Finding the biaxial strain in the (001) plane that gives ZrTiO4 (I-4m2) a specified band gap

The task is to find the biaxial strain in the (001) plane at which the band gap of ZrTiO4 (I-4m2) reaches 2.520 eV, within 0.020 eV. This is answered by calculations with LDA in FLEUR. The crystal structures had been relaxed with PBEsol before these calculations. Runs are possible at -3, -2, -1 and 0 %, and at no intermediate or other setting.

The initial calculation at 0 % yields 2.192 eV. The first run, at the extreme setting, gave a value that was too low, which leaves only one direction open. The run at −1 % comes next and yields 2.288 eV.

The straight line through the two most recent results meets the target at roughly −3.4 %. At −3 %, the nearest setting available, the result is 2.510 eV. This lies within the tolerance of the target value, and no further runs are needed.